We are looking for a crystal with a band gap of 2.750 eV, within 0.090 eV, among 16 crystals that contain silver. The band gap of each candidate is calculated with TASK in GPAW 26.7.0, one by one. The atomic positions and cell shapes come from an earlier relaxation with r2SCAN.

To guide the search, the mean atomic mass of each candidate is listed below:

```
candidate,mean atomic mass (u)
AlAgSe2 (I-42d),73.2
AlAgSiTe3Se (P1),89.2
MgAg2SnSe4 (I-42m),84.3
AgP2 (P2_1/c),56.6
AgNbO3 (cubic perovskite),49.8
GaAgHg2Se2S2 (Fmm2),100.1
AlAgSiTe4 (I-4),96.2
GaAgTe2 (I-42d),108.2
AlAgS2 (R-3m),49.7
Ag2S (Cmcm),82.6
InAgSe2 (I-42d),95.2
Mg2InAgS4 (I-42m),49.9
AlAgSiTeSe3 (P1),75.4
AlAgSiSe4 (I-4),68.4
Ag3AsO3 (R3c),63.8
TlAgSe2 (I-42d),117.5
```

Previous results give us a rule of thumb for crystals that contain silver. When their mean atomic mass is higher, their band gap is mostly smaller, and this guides the choice.

1. The search begins with GaAgTe2, giving 1.189 eV.
2. The value lies below the target. A crystal with a lower mean atomic mass should help, so AlAgSe2 (73.2 u) is next, giving 2.778 eV.

So this is the crystal we set out to find, and it took two runs to get there.